## Search among crystals of space group Cm for a wanted band gap

We searched 10 crystals of space group Cm for one with a band gap of 5.225 eV, within 0.100 eV, calculating the band gap of each candidate in turn with GLLB-SC in GPAW 26.7.0. All structures used here had first been relaxed with PBEsol. The following table lists the mean atomic mass, already known for each candidate.

| candidate | mean atomic mass (u) |
|---|---|
| Mg3Zn6Cd3Se4S8 | 57 |
| Ge2SnC3 | 50 |
| Cd7HgSe8 | 101 |
| Ge3TeSeS | 76 |
| Ga3AlN4 | 37 |
| BaSrTi2O6 | 42 |
| Zn4CdTeS4 | 63 |
| Mg3Zn2CdTe6 | 90 |
| Al2GaN3 | 28 |
| SiGeSnN4 | 39 |

For crystals of space group Cm, earlier results had shown that the mean atomic mass and the band gap mostly moved in opposite directions, with a higher mean atomic mass giving a smaller band gap. We relied on this when choosing. The search began with BaSrTi2O6. Its band gap was calculated as 4.185 eV. The result was below the target, and we moved to a lower mean atomic mass with Al2GaN3 (28 u), which gave 5.242 eV. This was the crystal in question, found after two runs.